At what biaxial strain in the (010) plane is the electronic permittivity of Sc3AlGaN5 (Imm2) equal to 8.079, within 0.004? r2SCAN calculations in the unnamed plane-wave code give the answer. The search is limited to 0, +0.75, +1.5 and +2.25 %, as runs at other settings are not possible.

A run at +1.5 % yields 8.050. The value is below the target. With one run the direction is unknown, so a second run follows at +2.25 %. It gives 8.080. This is within the tolerance of the target, so the search ends. An interpolation between the runs gives about +2.225 % for exactly 8.079.